This brief seeks the pressure that brings the minimum optical phonon frequency of ZrZn2 (cubic Laves) to 116.5 cm⁻¹ within 0.5 cm⁻¹, using PBEsol in Quantum ESPRESSO. Only the following settings can be calculated: 0, 2.5, 5 and 7.5 GPa.

At 0 GPa, the first result is 105.5 cm⁻¹. Because the opening run sat at an extreme of the range and fell short, the search can move in one direction only. 5 GPa is next and yields 112.9 cm⁻¹. The straight line through the two most recent runs meets the target at about 7.4 GPa. At 7.5 GPa, the nearest setting, the result is 116.4 cm⁻¹. This meets the target: 116.4 cm⁻¹ at 7.5 GPa, after three runs.